At which biaxial strain in the (0001) plane does the band gap of AlGa2N3 (P3m1) reach 3.168 eV, within 0.030 eV? Answered by G0W0@LDA calculations in ABINIT. Relaxation of the structures was done earlier, with PBEsol. Only 0, +1, +2 and +3 % are available as settings.

The first setting, +1 %, gives 3.577 eV. Too high. A second run at +2 % shows which way to go. It gives 3.391 eV.

The last two points, joined by a straight line, give about +3.2 %. Closest available is +3 %, giving 3.174 eV. This lies within tolerance. No further runs are needed.